This memo sets out a search among 11 crystals of two elements for a minimum direct gap of 0.938 eV within 0.100 eV, calculating one candidate at a time with r2SCAN+rVV10 in VASP 6.6.1. Structural relaxation was carried out separately, with PBE, prior to these calculations.

Known values of mean atomic mass for the candidates are as follows.

| candidate | mean atomic mass (u) |
|---|---|
| SnO2 (R32) | 50.2 |
| ZrO2 (rutile) | 41.1 |
| PbTe (rock salt) | 167.4 |
| MgS (rock salt) | 28.2 |
| TiO2 (rutile) | 26.6 |
| SiO2 (rutile) | 20.0 |
| Nb2O5 (C2/m) | 38.0 |
| ZrO2 (P2_1/c) | 41.1 |
| WO3 (ReO3 type) | 58.0 |
| In2O3 (P6/mmm) | 55.5 |
| InP (wurtzite) | 72.9 |

Among crystals of two elements, a higher mean atomic mass has generally gone with a smaller minimum direct gap in earlier results, and the search is steered accordingly. The first calculation, for In2O3, yields 1.165 eV. Since the value is too high, the search moves to a higher mean atomic mass and takes WO3 (58.0 u), which yields 2.006 eV. Contrary to the rule of thumb, WO3 took the value further from the target, which shows that more than the mean atomic mass is involved. Being too high, this points towards a higher mean atomic mass. The candidate InP, with a mean atomic mass of 72.9 u, gives 0.919 eV. The result lies within tolerance of the target of 0.938 eV, so the search closes with this crystal.